Problem: at which pressure does the volume per atom of Zr2Ti4NbN7 (R-3m) reach 10.39 Å³, to within 0.02 Å³? This is answered by calculations with PBE in VASP. Only 0, 3, 6 and 12 GPa may be used as settings for the runs.

At 0 GPa the result is 10.49 Å³. The current result is too high. Given that pressure lowers the volume per atom, 6 GPa is the sensible next choice, and it yields 10.27 Å³. A linear estimate from the last two runs puts the target near 2.7 GPa. We take the closest setting, 3 GPa, and obtain 10.38 Å³. The result agrees with the target of 10.39 Å³ within the tolerance, so no further runs are needed.